We look for a volume per atom of 34.575 Å³, within 0.600 Å³, among 11 crystals that contain cadmium. The volume per atom is calculated with r2SCAN+D3(BJ) in VASP, one candidate at a time.

We do not need to calculate the mean atomic mass. It is known for all candidates:

```json
[
  {"candidate": "Ga2CdSiO6", "structure": "P-6m2", "mean atomic mass (u)": 38},
  {"candidate": "Cd2SeO", "structure": "P-4m2", "mean atomic mass (u)": 80},
  {"candidate": "In2CdSnO6", "structure": "P-3m1", "mean atomic mass (u)": 56},
  {"candidate": "CdPSe3", "structure": "R-3", "mean atomic mass (u)": 76},
  {"candidate": "CdMoTeO6", "structure": "P-42_1m", "mean atomic mass (u)": 48},
  {"candidate": "CdTe", "structure": "wurtzite", "mean atomic mass (u)": 120},
  {"candidate": "CdCuSnO3", "structure": "P4mm", "mean atomic mass (u)": 57},
  {"candidate": "ZnCdBr2Cl2", "structure": "Cm", "mean atomic mass (u)": 68},
  {"candidate": "Ga2CdAs2", "structure": "Cmmm", "mean atomic mass (u)": 80},
  {"candidate": "K6ZnCdH10", "structure": "I-42m", "mean atomic mass (u)": 23},
  {"candidate": "HgCdSe2", "structure": "P3m1", "mean atomic mass (u)": 118}
]
```

We can lean on earlier results for crystals that contain cadmium. In those, crystals with a higher mean atomic mass mostly had a larger volume per atom. The choice follows this trend.

Our first calculation is for Cd2SeO. It gives 21.105 Å³. Too low. The next candidate should have a higher mean atomic mass. We choose CdTe, whose mean atomic mass is 120 u, and get 34.722 Å³. That is close enough to 34.575 Å³. This crystal is the one we wanted.